# Which of the crystals that contain potassium has the wanted band gap?

We search 9 crystals that contain potassium for a band gap of 2.3 eV, within 0.2 eV, calculating one candidate after another with PW91 as implemented in Elk 10.4.9. All calculations start from structures that had already been relaxed with PBEsol. The mean atomic mass is already known for each candidate and is listed below.

\begin{tabular}{lrr}
\hline
candidate & structure & mean atomic mass (u) \\
\hline
KNbO3 & P4mm & 36.0 \\
KYSe2 & R-3m & 71.5 \\
KTaO3 & cubic perovskite & 53.6 \\
CsKMg2F6 & Fm-3m & 33.5 \\
KNbO3 & Amm2 & 36.0 \\
KF & rock salt & 29.0 \\
KNbO3 & cubic perovskite & 36.0 \\
KYS2 & R-3m & 48.0 \\
KMgF3 & cubic perovskite & 24.1 \\
\hline
\end{tabular}

The choice is guided by earlier results for crystals that contain potassium: those whose mean atomic mass is higher mostly have a band gap that is smaller.

1. Our first calculation, for KF, yields 6.3 eV.
2. Too high, so a higher mean atomic mass is called for. The next choice is KTaO3, at 53.6 u, and it yields 2.2 eV.

This crystal fits the target of 2.3 eV, which ends the search.